This search goes through 13 crystals of space group Cmmm to find one with a formation energy of -2.3182 eV/atom within 0.1000 eV/atom. Candidates are calculated one by one using PBE in VASP 6.6.1. For each candidate, the mean nearest-neighbour distance is known from previous calculations:

```
candidate    mean nearest-neighbour distance (Å)
NbMo3                                     2.7290
ZrHfN                                     2.2473
Na7InO4                                   2.3195
CoRu3Si8                                  2.3782
Fe3CoNi2Sn6                               2.6303
Hf2SiGeO8                                 1.8879
MoSnO4                                    2.0484
CeNi4Ge                                   2.5070
NbGaO4                                    1.9918
SrCaHf2O6                                 2.1771
ScTaO4                                    2.0132
NbRe                                      2.7601
GdGa2Ni                                   2.5770
```

Among crystals of space group Cmmm, a larger mean nearest-neighbour distance mostly goes with a higher formation energy, according to earlier results. That helps us decide which candidate to try.

We start with Hf2SiGeO8, which gives -2.7176 eV/atom. To bring the result up, we choose NbGaO4, whose mean nearest-neighbour distance of 1.9918 Å is larger. Its result is -2.3069 eV/atom. Its value is close enough to -2.3182 eV/atom, which makes it the crystal we wanted. The search took two runs.